# SbI3 (P6_3): adjusting the strain along [11-20] under uniaxial stress to match a given band gap

Let us find the strain along [11-20] under uniaxial stress at which SbI3 (P6_3) reaches a band gap of 2.11 eV, to within 0.01 eV. We try settings one at a time, calculating each with GPAW at the HSE06@PBE level. Before these calculations, the crystal structures had been relaxed with r2SCAN+D3(BJ). The available settings are limited to -3.6, -2.4, -1.2 and 0 %.

At 0 %, the first calculation gives 2.24 eV.

We began at one end of the range and got a value above the target. The search can only continue in one direction now. Trying −1.2 % gives 2.20 eV.

Drawing a straight line through the last two points, we expect the target near −3.9 %. We run the closest setting, −3.6 %, and get 2.11 eV.

That is close enough to the target of 2.11 eV, and we can stop.